# A wanted film height for SnSb2Te2Se2 (single layer), reached by changing the strain along a shortest lattice vector under uniaxial stress

Search over strain along a shortest lattice vector under uniaxial stress for SnSb2Te2Se2 (single layer). Target film height: 10.814 Å within 0.008 Å. Each run is a PET-OMAD-S calculation in UPET. The choice is limited to 0, +0.8, +1.6 and +3.2 %. Runs at other settings are not possible.

Starting point: 0 %. Result: 10.847 Å. An extreme setting was used for the first run. The value it gave was too high. The search can only move one way from there. +1.6 % came next. It gave 10.769 Å. By a straight line through the last two results, the target lies near +0.68 %. +0.8 % is the closest setting available. It yields 10.812 Å. This is within the tolerance. The search ends here.